I tried to identify which of 9 crystals that contain zinc has a band gap matching 3.7 eV within 0.1 eV. For this I ran PBE0@PBE calculations in GPAW, one candidate at a time. Before these calculations, I had relaxed the crystal structures with r2SCAN. Since the mean atomic mass was already available for all candidates, I collected it in this table.

| candidate | structure | mean atomic mass (u) |
|---|---|---|
| ZnGeP2 | I-42d | 49.99 |
| ZnHgS2 | P6_3mc | 82.52 |
| Ca2ZnO3 | P-6m2 | 32.26 |
| Mg3Zn3Cd2Te8 | Cmm2 | 94.67 |
| Ba2ZnGe2O7 | P-42_1m | 49.77 |
| MgZnO2 | R-3m | 30.42 |
| MgZnTeSe | P3m1 | 74.06 |
| MgZn3Se3S | Pm | 61.18 |
| Zn2BeSeS2 | Imm2 | 47.14 |

Since earlier results for crystals that contain zinc show that a higher mean atomic mass mostly means a smaller band gap, I used the mean atomic mass to decide where to look next. For MgZn3Se3S, the first candidate, I got a band gap of 3.4 eV. This was too low, so I chose a crystal with a lower mean atomic mass next: ZnGeP2, whose mean atomic mass is 49.99 u. It gave 2.5 eV. Against my expectation, ZnGeP2 moved the result away from the target. So other things besides the mean atomic mass must play a role, and I carried on. To bring the result up, I went to Ca2ZnO3, which has a lower mean atomic mass (32.26 u). Its result was 3.7 eV. This crystal matches the target of 3.7 eV within the tolerance, which ended my search.